Protocol: setting the lattice parameter a of SnSbF (P-6m2) through the pressure

Target: a lattice parameter a of 4.432 Å for SnSbF (P-6m2), within 0.005 Å, reached by adjusting the pressure. Method: LDA, in SIESTA. Within this protocol, a run can be made at each of 0, 2, 4 and 8 GPa, and at no setting outside this list.

We begin at 0 GPa, which yields 4.461 Å. So far the result is too high. It is known that pressure usually shortens the lattice parameters. The search therefore continues with 4 GPa, and the calculation returns 4.404 Å. A straight line through the last two runs reaches the target at about 2.0 GPa. The nearest available setting is 2 GPa, which gives 4.431 Å. The result lies close enough to the target of 4.432 Å, and the search stops after three runs.